Our question is which of 15 crystals of two elements has a longitudinal speed of sound equal to 3.14 km/s, within a tolerance of 0.20 km/s. We answer it by calculating one candidate at a time, with PET-OMat-S in UPET 0.3.1.

Before we begin, we collect the known values of mean atomic mass for all candidates in a table.

```
candidate            mean atomic mass (u)
ZrSe (NiAs type)                     85.1
ScAs (rock salt)                     59.9
Ni3Au (R-3m)                         93.3
Mn4Pt5 (I4/mmm)                     132.8
MgS (wurtzite)                       28.2
SiSn2 (P3m1)                         88.5
InAs (wurtzite)                      94.9
NbCo2 (cubic Laves)                  70.3
PbSe (rock salt)                    143.1
CeO2 (fluorite)                      57.4
Si5C (P3m1)                          25.4
Al2Au (CdI2 type)                    83.6
PbO (rock salt)                     111.6
Al3Mo5 (I4/mcm)                      70.1
Si5C3 (P-43m)                        22.1
```

For crystals of two elements, earlier results suggest a simple rule: where the mean atomic mass is higher, the longitudinal speed of sound is mostly lower. We let this rule guide the search.

We begin with PbO. Its longitudinal speed of sound comes out as 3.67 km/s.

We are above the target, so we look for a higher mean atomic mass. The choice falls on Mn4Pt5, with 132.8 u, which gives 3.82 km/s.

This is a step in the wrong direction, although the rule of thumb suggested otherwise. The mean atomic mass is clearly not all that counts, as the case of Mn4Pt5 shows. We are above the target, so we look for a higher mean atomic mass. The choice falls on PbSe, with 143.1 u, which gives 3.03 km/s.

This crystal therefore meets the target of 3.14 km/s, and the search is complete. It took three runs.